Among 8 crystals that contain carbon, which one has a minimum direct gap of 5.11 eV? The tolerance is 0.10 eV. Candidates are calculated one after another with r2SCAN+D3(BJ) in GPAW 26.7.0. All calculations start from structures that r2SCAN had already relaxed. Each candidate's mean atomic mass is already known. The table below shows these values.

| candidate | structure | mean atomic mass (u) |
|---|---|---|
| KCdHCO3 | P-6m2 | 30.4 |
| SiC | zinc blende | 20.0 |
| Si6GeC5 | P31m | 25.1 |
| K2CaC2O6 | R-3m | 21.7 |
| SiC | wurtzite | 20.0 |
| RbCdHCO3 | P-6m2 | 37.0 |
| CO2 | I-42d | 14.7 |
| Al2CO | P-4m2 | 20.5 |

Within crystals that contain carbon, the mean atomic masses and minimum direct gaps from earlier results mostly move in opposite directions. A higher mean atomic mass thus points to a smaller minimum direct gap. This guides which candidate is tried next.

Candidate one is Si6GeC5. Its calculated minimum direct gap is 1.87 eV. The value is below the target. The next candidate needs a lower mean atomic mass. CO2 has 14.7 u and gives 8.91 eV. From a linear estimate through the last two points, the target lies at a mean atomic mass of about 20.3 u. Al2CO, at 20.5 u, comes closest and returns 1.81 eV. This is too low. A crystal with a lower mean atomic mass is next: SiC (zinc blende), with 20.0 u. It gives 5.08 eV. This is the crystal that was looked for. No further candidates need to be checked.